## Finding a crystal with the right elastic constant C12 among crystals with the Heusler structure

We want to find, among 13 crystals with the Heusler structure, a crystal with an elastic constant C12 of 133.8 GPa, allowing 5.0 GPa either way. The elastic constant C12 is calculated for one candidate after another with SevenNet-l3i5 in SevenNet. Before we start, it helps to look at the mean nearest-neighbour distance of each candidate, which is known from earlier calculations.

| candidate | mean nearest-neighbour distance (Å) |
|---|---|
| LiPd2Ge | 2.6368 |
| MnPd2Sb | 2.8023 |
| CoNi2Si | 2.3867 |
| CuAg2Sn | 2.8679 |
| AgPd2Sn | 2.8193 |
| Ni2CuSn | 2.5854 |
| Ni2AuSn | 2.6827 |
| Ru2SiAs | 2.5978 |
| Ta2IrW | 2.7827 |
| Zn2FeSi | 2.6400 |
| CoCu2Ru | 2.5361 |
| Ni2RuGe | 2.5450 |
| Ni2AgSn | 2.6841 |

Earlier results tell us something helpful about crystals with the Heusler structure: those with a larger mean nearest-neighbour distance mostly have a lower elastic constant C12. We let this guide the search. Starting with Ru2SiAs, we get an elastic constant C12 of 190.6 GPa. Too high. The next candidate should have a larger mean nearest-neighbour distance, so we take Ta2IrW, at 2.7827 Å, and get 261.4 GPa. The rule of thumb did not hold for Ta2IrW, whose result moved away from the target. Other things besides the mean nearest-neighbour distance play a role, so the search goes on. To bring the value down toward the target, we try CuAg2Sn, with a larger mean nearest-neighbour distance of 2.8679 Å. The result is 100.1 GPa. From a linear estimate through the last two points, the target lay near a mean nearest-neighbour distance of 2.8501 Å. The nearest candidate left was AgPd2Sn, with 2.8193 Å. Its result was 132.6 GPa. We are now close enough to the target of 133.8 GPa, and this crystal is the one we wanted.